## Tuning the band gap of WO3 (ReO3 type) by biaxial strain in the (001) plane

Using VASP with G0W0@PBEsol, we searched for the biaxial strain in the (001) plane that brought the band gap of WO3 (ReO3 type) to 0.76 eV, within a tolerance of 0.01 eV. The geometries were taken from an earlier relaxation with PBEsol. Only the settings 0, +1, +2 and +3 % were available for the calculations.

A first calculation was performed at 0 % and yielded 1.03 eV.

With the first result too high at an end of the available range, all remaining candidates lay on a single side. +1 % was tried next and gave 0.95 eV.

A linear estimate from the last two runs placed the target near +3.4 %. The run at +3 %, the closest available setting, yielded 0.77 eV.

This value fell within the tolerance, so the search was concluded after three runs.